The question here is which strain along [010] under uniaxial stress brings the minimum direct gap of Si2GeO6 (C222) to 4.812 eV, within 0.004 eV. We answer it with revPBE calculations in GPAW 26.7.0. Before these calculations, the structures had been relaxed with PBEsol. Results can be obtained for 0, +1, +2 and +3 % and nothing in between.

We start at 0 % and get 4.859 eV. The opening run sat at one end of the range of settings, and its value was too high. With only one direction left to explore, we move to +1 %, which produces 4.840 eV. The result moved toward the target without reaching it. A run further on, at +2 %, gives 4.814 eV. That is within the tolerance, so the search ends here after three runs.

The following table gathers the runs from start to finish, in the order they were made.

```
strain (%),minimum direct gap (eV)
0,4.859
1,4.840
2,4.814
```